The task was to find the pressure at which the minimum direct gap of MgZnSn2O6 (R3) reached 1.947 eV, within 0.010 eV. This was answered with calculations using PBEsol in SIESTA 5.4.2. Only the settings 0, 2, 4, 6 and 8 GPa were accessible to the calculations.

A first run was made at 0 GPa. It gave 1.832 eV.

The first result, obtained at the end of the available range, was too low. Only one direction was left to search, and 2 GPa was tried next. It gave 1.888 eV.

A linear estimate from the last two runs put the target at about 4.1 GPa, so we ran at 4 GPa, the closest setting available. It gave 1.942 eV.

That result was close enough to 1.947 eV, so the search stopped after three runs.

Each run described above appears in the table that follows, in the order in which it was carried out.

```json
[
  {"pressure (GPa)": 0, "minimum direct gap (eV)": 1.832},
  {"pressure (GPa)": 2, "minimum direct gap (eV)": 1.888},
  {"pressure (GPa)": 4, "minimum direct gap (eV)": 1.942}
]
```